### Selecting from crystals of space group I-42d by band gap

Goal: among 10 crystals of space group I-42d, a crystal with a band gap of 1.504 eV (within 0.100 eV). Each candidate was run singly with evGW0@r2SCAN in VASP. Geometry: relaxed with r2SCAN prior to the calculations recorded here.

The table gives the known mean atomic mass of every candidate.

| candidate | mean atomic mass (u) |
|---|---|
| LiInSe2 | 70 |
| CuInS2 | 61 |
| InAgS2 | 72 |
| AlCuSe2 | 62 |
| ZnGeAs2 | 72 |
| BeGeAs2 | 58 |
| AlAuSe2 | 95 |
| NaInS2 | 50 |
| LiGaSe2 | 59 |
| LiInS2 | 46 |

Among crystals of space group I-42d, a higher mean atomic mass had mostly gone with a smaller band gap in earlier results. The search was steered by this.

Started with NaInS2, which gave 3.817 eV.

Result too high. Moved to a higher mean atomic mass with InAgS2 (72 u): 1.476 eV.

Its result lay within the tolerance, so this was the crystal looked for. The search ended after two runs.